### A screen of crystals that contain lithium by band gap

The runs below search 13 crystals that contain lithium for one whose band gap is 0.92 eV, allowing 0.20 eV either way. Each run covers one candidate and uses HSEsol in VASP. All crystal structures in this set come from an earlier relaxation with PBEsol.

Each candidate's mean atomic mass was available from the start and is listed below.

| candidate | structure | mean atomic mass (u) |
|---|---|---|
| Li2NbSbO6 | P4/mmm | 32 |
| LiAuTe | P6_3/mmc | 111 |
| Li2CrO4 | Cmcm | 19 |
| LiCrS2 | C2/m | 31 |
| LiMgPO4 | Pnma | 18 |
| LiAl10CuO16 | P2/m | 21 |
| LiAuSe | P6_3/mmc | 94 |
| Li2NbBiO6 | R3 | 41 |
| LiGaSe2 | R3m | 59 |
| Li2CrSe2 | P-4m2 | 45 |
| Li2NbVO6 | R3 | 25 |
| Na2Li2VInO6 | Cm | 27 |
| NaLiMn3O6 | C2 | 26 |

Among crystals that contain lithium, earlier results suggest that the band gap mostly falls as the mean atomic mass rises. The search uses this to choose the next candidate.

For the first candidate, LiAuTe, the calculation gives 0.25 eV. To bring the result up, the search picks a crystal with a lower mean atomic mass: LiGaSe2 (59 u). It gives 0.82 eV. With this result the search is complete. It took two runs in total.